### Determination of the biaxial strain in its plane at which BiSb3Te4Se2 (single layer) attains a specified film height

At which biaxial strain in its plane does the film height of BiSb3Te4Se2 (single layer) come to 7.16 Å, to within 0.01 Å? This is answered here by PET-MAD-S 1.6+D3(BJ) calculations using UPET. Calculations are available only at the settings -0.5, 0, +0.5 and +1 %.

The search is begun at +0.5 %, where 7.12 Å is found. The value is below the target, and the direction of change is not yet known, so +1 % is tried next. It gives 7.09 Å. The last two runs, joined by a straight line, put the target at roughly -0.17 %. The run is made at 0 %, the nearest available setting, and gives 7.16 Å. With this result inside the tolerance, the search is complete after three runs.

A complete record of the runs, arranged in the order of execution, is given in the table below.

| strain (%) | height (Å) |
|---|---|
| 0.5 | 7.12 |
| 1 | 7.09 |
| 0 | 7.16 |